Picking a crystal from crystals that contain hafnium by its density

In this example we had 11 crystals that contain hafnium and wanted to find one with a density of 8.874 g/cm³, within 0.200 g/cm³. We calculated the density with PBE in the unnamed code, one candidate at a time.

For every candidate, the mean atomic mass was known in advance. It is given in the table below.

| candidate | structure | mean atomic mass (u) |
|---|---|---|
| KHf3O2 | P-3m1 | 101.09 |
| HfMoTe6 | P-31m | 130.00 |
| HfNb2Si2O2 | I4/mmm | 64.64 |
| La2Hf2O | P-3m1 | 130.16 |
| HfB3N | P-6m2 | 44.99 |
| HfPb2 | cubic Laves | 197.63 |
| Hf2Al3B | Pmmm | 74.79 |
| NaHf | P4/mmm | 100.74 |
| HfB3N | Pm-3m | 44.99 |
| HfN | P-3m1 | 96.25 |
| Hf3F2 | P4/mmm | 114.69 |

We used a trend seen in earlier results for crystals that contain hafnium: those with a higher mean atomic mass mostly had a higher density. This guided which candidate we picked. As the first candidate we took NaHf. The result was 6.581 g/cm³. The result was below the target. We therefore picked La2Hf2O, with a higher mean atomic mass of 130.16 u, and got 8.998 g/cm³. Its result fell within the tolerance of the target, and we ended the search after two runs.